Which pressure gives TaSiSnC (P3m1) a density of 8.472 g/cm³? We accept any result within 0.050 g/cm³. To find out, we run WC calculations in SIESTA. Keep in mind that only a few settings are available. They are 0, 5, 10, 15 and 20 GPa.

First we try 10 GPa. We obtain 9.043 g/cm³. The current value is too high. Here the physics helps, since pressure raises the density. The next setting is therefore 5 GPa. It gives 8.770 g/cm³. The last two runs define a straight line. That line hits the target near -0.5 GPa. We run at 0 GPa, the nearest setting, and obtain 8.471 g/cm³. The result is close enough to the target of 8.472 g/cm³. We can stop the search now.

Let us gather all the runs in one place. The table below shows them in the order they were made.

```json
[
  {"pressure (GPa)": 10, "density (g/cm³)": 9.043},
  {"pressure (GPa)": 5, "density (g/cm³)": 8.770},
  {"pressure (GPa)": 0, "density (g/cm³)": 8.471}
]
```